## A target elastic constant C44 among crystals that contain zinc

Using SevenNet-l3i5+D3(BJ) in SevenNet, the elastic constant C44 is calculated candidate by candidate until one of the 10 crystals that contain zinc comes within 3.00 GPa of 70.51 GPa. For each candidate, the mean nearest-neighbour distance is already known from earlier calculations:

```json
[
  {"candidate": "ZnO", "structure": "P4_2/mnm", "mean nearest-neighbour distance (Å)": 1.957},
  {"candidate": "HfTiZn2O6", "structure": "R3", "mean nearest-neighbour distance (Å)": 1.965},
  {"candidate": "ZrZnO3", "structure": "R3c", "mean nearest-neighbour distance (Å)": 2.021},
  {"candidate": "HfZn2PbO6", "structure": "R3", "mean nearest-neighbour distance (Å)": 2.035},
  {"candidate": "HfZn2SnO6", "structure": "R3", "mean nearest-neighbour distance (Å)": 2.014},
  {"candidate": "HfZn2SiO6", "structure": "R3", "mean nearest-neighbour distance (Å)": 1.872},
  {"candidate": "Zn3HgTe4", "structure": "P3m1", "mean nearest-neighbour distance (Å)": 2.668},
  {"candidate": "Zn2Al2Se5", "structure": "P-3m1", "mean nearest-neighbour distance (Å)": 2.443},
  {"candidate": "ZnCdSe2", "structure": "R3m", "mean nearest-neighbour distance (Å)": 2.506},
  {"candidate": "HfZn2GeO6", "structure": "R3", "mean nearest-neighbour distance (Å)": 1.949}
]
```

Among crystals that contain zinc, a larger mean nearest-neighbour distance has mostly gone with a lower elastic constant C44 in earlier results, and the search uses this as a guide. The first candidate is ZrZnO3, and its elastic constant C44 comes out as 58.13 GPa. Since the value is below the target, a candidate with a smaller mean nearest-neighbour distance is chosen: HfZn2GeO6, at 1.949 Å. Its result is 84.63 GPa. The last two results, joined by a straight line, point to a mean nearest-neighbour distance near 1.987 Å. Next is HfTiZn2O6, whose mean nearest-neighbour distance of 1.965 Å is the closest remaining. The result is 67.60 GPa. This crystal is the one that was looked for, found after three runs.